Finding the biaxial strain in the (0001) plane that gives ZrPtSe4 (P-3m1) a chosen mean nearest-neighbour distance

We want to know at which biaxial strain in the (0001) plane the mean nearest-neighbour distance of ZrPtSe4 (P-3m1) reaches 2.5985 Å, within 0.0010 Å. We answer this with PBE+D3(BJ) calculations in VASP 6.6.1. Runs are available at -0.8, 0, +0.8 and +1.6 % and at no other settings.

We begin at +0.8 % and obtain 2.6080 Å. The value obtained so far is too high. Since stretching a crystal usually moves its atoms apart, the next run uses 0 %, which gives 2.6020 Å. Drawing a straight line through the last two points puts the target near -0.47 %. We run the closest available setting, -0.8 %, and obtain 2.5961 Å. The target of 2.5985 Å is bracketed by the results of the adjacent settings -0.8 % and 0 %, and neither result lies within the tolerance. This ends the search without a match. The best available is -0.8 %, with 2.5961 Å, while a straight line between the two results gives about -0.47 % as the setting that would reach the target.